# Finding the pressure that gives K5LiSe3 (P-62m) a desired minimum direct gap

For K5LiSe3 (P-62m), the pressure is sought at which its minimum direct gap comes to 2.418 eV, within 0.008 eV, by means of r2SCANh calculations performed with VASP 6.6.1. The geometries were not relaxed anew here, but taken from an earlier relaxation with PBE. Calculations are available only at 0, 1, 2 and 3 GPa, so the answer can be given only in terms of these settings.

The first setting tried is 2 GPa, which gives 2.473 eV. With the value too high and only one point available, it is unclear which way the setting should move, so a further run is made at 0 GPa, where the result is 2.345 eV. A linear estimate based on the last two runs puts the target near 1.1 GPa. Since the closest setting available is 1 GPa, the run is made there, with a result of 2.420 eV. This falls within the tolerance around the target of 2.418 eV, so the search closes after three runs.